Target ionisation energy in films with (100) faces

Which of 9 films with (100) faces has an ionisation energy within 0.070 eV of 6.404 eV? Candidates are calculated one by one with PBEsol in VASP.

Earlier calculations provide the mean nearest-neighbour distance of all candidates. They are collected in the table below.

```
candidate,crystal structure,film,mean nearest-neighbour distance (Å)
Mg3TeSeS(100),Imm2,8.5 Å,2.51
Ga3Sb2P(100),Imm2,8.3 Å,2.44
SiO2(100),P2_1,13.1 Å,1.59
AlGaO3(100),C2/m,5.8 Å,1.84
GeSnO4(100),I-4m2,5.8 Å,1.89
ZrO2(100),P4_2/nmc,14.3 Å,2.04
Nb2O5(100),C2/m,19.3 Å,1.86
BaCdSbF(100),P4/nmm,4.6 Å,2.65
AlInP2(100),Pmn2_1,4.0 Å,2.35
```

The candidates are films with (100) faces. For such films with (100) faces, earlier results link a larger mean nearest-neighbour distance with a lower ionisation energy in most cases. The choice relies on this link.

Starting with ZrO2(100), the result is 5.766 eV. Below target. Next is AlGaO3(100), chosen for its smaller mean nearest-neighbour distance (1.84 Å), with the result 6.861 eV. Fitting a straight line to the last two points gives a target mean nearest-neighbour distance near 1.92 Å. GeSnO4(100), with 1.89 Å, is the nearest candidate left and gives 6.417 eV. The result matches the target of 6.404 eV within the tolerance, so this crystal is the one sought.